Selecting from films that contain mercury by ionisation energy

PBE calculations in the unnamed code, one candidate at a time, are used to find which of 11 films that contain mercury has an ionisation energy of 6.061 eV to within 0.030 eV. The table lists the mean nearest-neighbour distance of each candidate, taken from earlier calculations.

```
candidate            crystal structure                   film  mean nearest-neighbour distance (Å)
Mg2Hg2SeS3(11-20)                  R3m                  4.2 Å                                 2.41
ZnHg2SeS2(11-20)                  P3m1                 10.4 Å                                 2.46
MgHgTeSe(11-20)                    R3m                  6.7 Å                                 2.65
Hg5Te3Se2(11-20)                   R3m                  6.9 Å                                 2.73
Zn2Hg3Te3Se2(11-20)                R3m                  8.9 Å                                 2.62
CdHgSeS(11-20)                    P3m1                  4.3 Å                                 2.51
CdHgTeSe(11-20)                   P3m1                  4.5 Å                                 2.65
CdHg4TeSe4(010)                   Imm2                  4.5 Å                                 2.64
HgSe(110)                  zinc blende                  4.4 Å                                 2.61
ZnHgO2(11-20)                     P3m1                  5.1 Å                                 1.92
Zn2Cd2Hg2Te3S3(010)                  –  9 Å, S at the surface                                 2.55
```

In earlier results for films that contain mercury, mean nearest-neighbour distance and ionisation energy mostly move in opposite directions: a larger mean nearest-neighbour distance goes with a lower ionisation energy. The next candidate is chosen on that basis.

First candidate: CdHg4TeSe4(010), ionisation energy 5.280 eV. To bring the value up, ZnHgO2(11-20) is chosen for its smaller mean nearest-neighbour distance (1.92 Å). Result: 6.075 eV. That is within the tolerance around the target of 6.061 eV, so this crystal is the answer. The search took two runs.